Choice of the pressure for a prescribed volume per atom of Lu (hcp)

For Lu (hcp), the pressure required for a volume per atom of 25.57 Å³ within 0.20 Å³ is located by successive PBEsol runs in the unnamed code. Calculations are available only at the following settings: 0, 2, 4 and 8 GPa.

Starting at 0 GPa, the calculation returns 27.51 Å³. The result so far is too high. Given that pressure lowers the volume per atom, 4 GPa is chosen next and yields 25.64 Å³. This meets the target of 25.57 Å³ within tolerance, and the search stops.